**Finding the share of Si replaced by Ga that gives PdPtSi2 (Pmn2_1) the wanted lattice parameter c**

Our question is this: which share of Si replaced by Ga brings the lattice parameter c of PdPtSi2 (Pmn2_1) to 6.025 Å, to within 0.007 Å? To find out, we run calculations with PET-OMAD-S in UPET. Only the settings 0, 6.25, 12.5 and 25 % can be used for the runs, so we have to pick from this list.

At 12.5 %, the first calculation gives 6.041 Å. The result is too high, but a single run does not show which way to move. A second run at 25 % gives 6.106 Å. The last change went in the wrong direction. On the other side, at 6.25 %, the result is 6.004 Å. No setting hits the target of 6.025 Å. It falls between the results for 6.25 % and 12.5 %, which sit next to each other, yet both miss by more than the tolerance. The nearest result comes from 12.5 %: 6.041 Å. Drawing a straight line between the two gives an estimate of about 9.8 %.